### Searching crystals of space group Im-3m that contain cobalt for a given density

The candidates are 13 crystals of space group Im-3m that contain cobalt. The goal is a density of 6.4 g/cm³, within 0.2 g/cm³. Each candidate is calculated separately with r2SCAN in the unnamed code. The mean atomic mass of every candidate is already known and is listed below.

| candidate | mean atomic mass (u) |
|---|---|
| Al3FeCo4 | 47 |
| Mn3AlCo4 | 53 |
| Zr4Co7Ge6 | 71 |
| Sc4Co7Ge6 | 60 |
| HfAl3Co4 | 62 |
| Al4CoRu3 | 59 |
| Hf3VCo4 | 103 |
| Hf4Co7Ge6 | 92 |
| Ti4Co7Ge6 | 61 |
| Al3GaCo4 | 48 |
| Al4Co3Ru | 48 |
| TiAl3Co4 | 46 |
| AlGa3Co4 | 59 |

Among crystals of space group Im-3m that contain cobalt, a higher mean atomic mass mostly goes with a higher density. The search uses this to choose the next candidate.

AlGa3Co4 is calculated first. It gives 8.6 g/cm³. The value is too high. TiAl3Co4 is calculated next, because its mean atomic mass of 46 u is lower. The result is 6.4 g/cm³. This crystal is the one that was looked for. The search ends here.